This search goes through 10 crystals of space group P4/nmm to find one with a linear thermal expansion coefficient at 300 K of 31.99 ×10⁻⁶/K within 0.70 ×10⁻⁶/K. The calculations use PET-OMAD-S in UPET 0.3.1, one crystal at a time.

For each candidate, the bulk modulus is already known from previous calculations. The values are:

```
candidate  bulk modulus (GPa)
LiBeAs                  53.72
TiAg                   111.16
CsLiSe                  20.41
PbClF                   54.06
TaMo                   216.19
LiBeSb                  42.73
LiBeP                   58.67
KNaTe                   16.42
SrHCl                   41.90
NaZnP                   45.99
```

The choice of candidates is guided by earlier results for crystals of space group P4/nmm, in which a higher bulk modulus mostly came with a smaller linear thermal expansion coefficient at 300 K.

For NaZnP, the first crystal calculated, the result is 26.37 ×10⁻⁶/K. Since the value is too low, the next candidate is KNaTe, with a lower bulk modulus of 16.42 GPa. Its result is 31.51 ×10⁻⁶/K. This crystal is the one sought, and the search ends with two runs in total.